This entry searches 12 crystals of three elements for one with a minimum direct gap of 5.1 eV, within 0.2 eV. Candidates are calculated one by one with r2SCAN0 in VASP. Before these calculations, all structures had been relaxed with PBEsol.

The table lists the mean atomic mass of all candidates, known beforehand.

```
candidate                  mean atomic mass (u)
YNbO4 (Pmn2_1)                               41
Cd2TeS (P3m1)                                96
KMgAs (P4/nmm)                               46
TaAlO4 (P-4m2)                               45
TiSiO4 (P2)                                  23
HfTiO4 (P2_12_12)                            48
MgSnO2 (P2_1/m)                              44
VTl3Se4 (I-43m)                             122
MgTiSe3 (R-3)                                62
YTaO4 (P-4m2)                                56
HgZnTe2 (P-4m2)                             130
SnPbO3 (cubic perovskite)                    75
```

For crystals of three elements, earlier results indicate that the minimum direct gap is mostly smaller where the mean atomic mass is higher. The search uses this to decide which candidate to try.

The search starts with MgSnO2. The result is 4.0 eV.

Too low, so the search moves to a lower mean atomic mass. TiSiO4 has 23 u and gives 6.9 eV.

The last two results, joined by a straight line, point to a mean atomic mass of about 36 u. YNbO4, at 41 u, is the closest left. It gives 5.2 eV.

This is the crystal searched for. The search ends.